At which biaxial strain in the (001) plane does the mean nearest-neighbour distance of AlCuSe2 (I-42d) come to 2.415 Å, within 0.002 Å? We answer this with calculations using PBEsol in VASP. We restrict the calculations to the settings -1.5, 0, +1.5 and +3 %, since the setup admits no others.

We begin with a run at 0 %. It gives 2.398 Å. So far the value is too low. We know that stretching a crystal usually moves its atoms apart. The next run therefore uses +1.5 % and returns 2.409 Å. A straight line through the last two runs reaches the target at about +2.3 %. The nearest available setting is +3 %, and it gives 2.420 Å. No setting meets the tolerance. The results for +1.5 % and +3 %, which are neighbours, bracket the target of 2.415 Å. We report +3 %, with 2.420 Å, as the closest, and linear interpolation places the target near +2.3 %.